**Matching a required band gap within crystals of 5 elements**

Among 14 crystals of 5 elements, one with a band gap of 2.540 eV (tolerance 0.100 eV) is sought. The band gap is calculated candidate by candidate using PBE in the unnamed code.

Each candidate's mean nearest-neighbour distance is already known from earlier work and is given in the table below.

```
candidate             mean nearest-neighbour distance (Å)
TaW2MoCN3 (P3m1)                                    2.176
HfSiGeSnO8 (Cm)                                     1.880
SrMgNb2Pb2O9 (P-3m1)                                2.130
BaSrZrHfO6 (F-43m)                                  2.265
GeSnBi2Sb2S8 (P2)                                   2.626
LuNbSiGeO8 (I-4m2)                                  1.776
Zr2WMoSi4Ge4 (Pmm2)                                 2.745
AlInSiGeO7 (P1)                                     1.746
MnFeCo2Ni2Pt2 (P4mm)                                2.524
YCd4SbS3O (Pmmm)                                    2.530
Al3In3Sb2AsP3 (Aem2)                                2.521
Cs2LaYZn2Te6 (C2/m)                                 2.977
NaSc3HgSb3As (R3m)                                  2.782
Zn2Cd2GePbO8 (Pmm2)                                 2.030
```

Earlier results for crystals of 5 elements show that those with a larger mean nearest-neighbour distance mostly have a smaller band gap, which guides the choice of candidate. First, YCd4SbS3O is calculated: 0.000 eV. As the result is too low, the search moves to a smaller mean nearest-neighbour distance, choosing HfSiGeSnO8 (1.880 Å). This gives 2.277 eV. The last two results, joined by a straight line, reach the target at a mean nearest-neighbour distance of approximately 1.805 Å. The next candidate is therefore LuNbSiGeO8 (1.776 Å), giving 2.865 eV. The search ended without a match. Going by the results so far and the rule that guided the search, the wanted crystal should have a mean nearest-neighbour distance between 1.776 Å and 1.880 Å, but none of the untried candidates falls within that range. The closest result was that of HfSiGeSnO8, at 2.277 eV.